**Finding the strain along [010] under uniaxial stress for a target volume per atom in Sr2CuO3 (Immm)**

The task is to find the strain along [010] under uniaxial stress that gives Sr2CuO3 (Immm) a volume per atom of 14.818 Å³. The result may differ from the target by 0.010 Å³. Each run uses PBE in Quantum ESPRESSO 7.5. Runs can be carried out at -1.5, -0.75, 0, +0.75 and +1.5 % and at no other settings.

We begin with a run at 0 %. This gives 14.872 Å³.
The last value was too high. It is known that stretching a crystal usually gives it more volume. We therefore try -1.5 %. With this setting the result is 14.773 Å³.
By a linear estimate, the target lies at about -0.82 %. We take the nearest available setting, -0.75 %. The result is 14.823 Å³.
This value, 14.823 Å³ at -0.75 %, lies within the tolerance. The search ends here after three runs.